### Screening crystals of three elements for a given density

Which of 12 crystals of three elements has a density of 6.2 g/cm³, within 0.3 g/cm³? Candidates are calculated one at a time with r2SCAN in VASP. Known values of mean atomic mass for each candidate are given in the table.

```json
[
  {"candidate": "AlIrMo6", "structure": "P-4m2", "mean atomic mass (u)": 99.36},
  {"candidate": "Mg2ZnIn", "structure": "Imm2", "mean atomic mass (u)": 57.20},
  {"candidate": "Sc3AlN4", "structure": "C2/m", "mean atomic mass (u)": 27.23},
  {"candidate": "NaTaP2", "structure": "R-3m", "mean atomic mass (u)": 66.47},
  {"candidate": "Y3Zn2Ag", "structure": "P-3m1", "mean atomic mass (u)": 84.22},
  {"candidate": "GeSn14C", "structure": "F-43m", "mean atomic mass (u)": 109.16},
  {"candidate": "Ni2HgGe", "structure": "Heusler", "mean atomic mass (u)": 97.65},
  {"candidate": "AlWO4", "structure": "C2/m", "mean atomic mass (u)": 45.80},
  {"candidate": "CaCd2As2", "structure": "P-3m1", "mean atomic mass (u)": 82.95},
  {"candidate": "Mo2AlN", "structure": "P6_3/mmc", "mean atomic mass (u)": 58.22},
  {"candidate": "Al2GaSb3", "structure": "I-4m2", "mean atomic mass (u)": 81.49},
  {"candidate": "Ta3Nb3Ga4", "structure": "Amm2", "mean atomic mass (u)": 110.05}
]
```

The choice was guided by earlier results for crystals of three elements, in which a higher mean atomic mass mostly comes with a higher density. The search begins with CaCd2As2, which gives 5.7 g/cm³. The value is under the target. Next is Y3Zn2Ag, whose mean atomic mass is higher, at 84.22 u. The result is 6.1 g/cm³. Since the result agrees with 6.2 g/cm³, this crystal is the one that was looked for.